Screening crystals that contain gold for a specified formation energy

Which of 11 crystals that contain gold has a formation energy of -0.77 eV/atom, within 0.02 eV/atom? We calculate the formation energy with PBE in VASP, one candidate at a time. The table below gives the known mean atomic mass of each candidate.

| candidate | structure | mean atomic mass (u) |
|---|---|---|
| ScAuPb2 | Heusler | 164.08 |
| InAuSb2 | P3m1 | 138.83 |
| CsKAu2 | P4/mmm | 141.49 |
| Au5Pd3 | I4/mmm | 163.01 |
| Cu2AuPdSn2 | Cmmm | 111.32 |
| AuPdGe2 | Pmn2_1 | 112.16 |
| AgAu | CsCl type | 152.42 |
| SmAuSi | P4/nmm | 125.14 |
| AgAu3S2 | C2/m | 127.15 |
| YAg2AuCl6 | Fm-3m | 71.43 |
| Al2Au2TeSe3 | C2 | 101.55 |

The choice of candidates draws on earlier results for crystals that contain gold: within this group, a higher formation energy mostly accompanies a higher mean atomic mass.

We begin with Al2Au2TeSe3, which gives -0.44 eV/atom.

Too high a value calls for a lower mean atomic mass. With 71.43 u, YAg2AuCl6 fits, and its calculation yields -0.77 eV/atom.

This crystal matches the target -0.77 eV/atom and ends the search after two runs.